Among 12 crystals of three elements, the search looks for a formation energy of -0.503 eV/atom, allowing 0.100 eV/atom. Each candidate is calculated separately with PBE+U in VASP 6.6.1.

From earlier calculations, the volume per atom is known for each candidate. The values are:

```
candidate  structure  volume per atom (Å³)
Eu2Ru5Ge9     I4/mmm                  17.1
Eu2In2O5        Pbam                  15.9
Mn2FeO4         Imm2                  11.6
Eu2CrC2         Pnma                  19.5
Eu4CoSn12      Im-3m                  27.0
Na3CrO3        P2_13                  17.4
Mn2OF5            Pc                  12.7
Sr4V3O10        C2/m                  12.8
EuIn2Co9      P4/mbm                  14.1
GdZnPt          Pnma                  20.3
GdIn4Pd       P2_1/m                  23.8
Eu3Fe2Sn3       Cmcm                  26.8
```

Among crystals of three elements, a larger volume per atom has mostly gone with a higher formation energy in earlier results. The search uses this as a guide.

1. For Na3CrO3, the first candidate, the formation energy is -1.739 eV/atom.
2. The value is too low. The candidate GdIn4Pd has a larger volume per atom, 23.8 Å³, and its result is -0.443 eV/atom.

The search ends with this crystal.